# Finding a crystal with a set minimum direct gap among crystals of four elements

For 9 crystals of four elements, rev-vdW-DF2 calculations in VASP determine the minimum direct gap one crystal at a time until one matches 0.706 eV within 0.040 eV.

The following table lists the volume per atom for each candidate, taken from earlier calculations.

\begin{tabular}{lrr}
\hline
candidate & structure & volume per atom (Å³) \\
\hline
TiSb2O6F2 & P-3m1 & 14.161 \\
Zn3Bi2S2Cl8 & C2/m & 23.975 \\
VSn2SbO6 & Amm2 & 15.995 \\
Ge2SnTe2Se & P3m1 & 27.603 \\
SnPb2Te2Se & P3m1 & 32.002 \\
Ga4TeSe2S & Cm & 24.149 \\
ScAlSb2O6 & Pmm2 & 12.770 \\
ZrSn4Se2S8 & P3m1 & 23.542 \\
TiSn3Se5S3 & P3m1 & 24.059 \\
\hline
\end{tabular}

This trend holds for crystals of four elements in earlier results: as the volume per atom gets larger, the minimum direct gap mostly gets smaller. It guides which candidate comes next.

1. For SnPb2Te2Se, the first candidate, the calculation yields 0.358 eV.
2. The result falls short of the target. We pick Ge2SnTe2Se, with a smaller volume per atom of 27.603 Å³, and obtain 0.488 eV.
3. Since the value is too low, we move to a smaller volume per atom and calculate Ga4TeSe2S (24.149 Å³), which yields 0.815 eV.

The search ends without a match. The results so far and the rule that guides the search indicate that the wanted crystal should have a volume per atom between 24.149 Å³ and 27.603 Å³, but no untried candidate falls in that range. The closest result is that of Ga4TeSe2S, at 0.815 eV.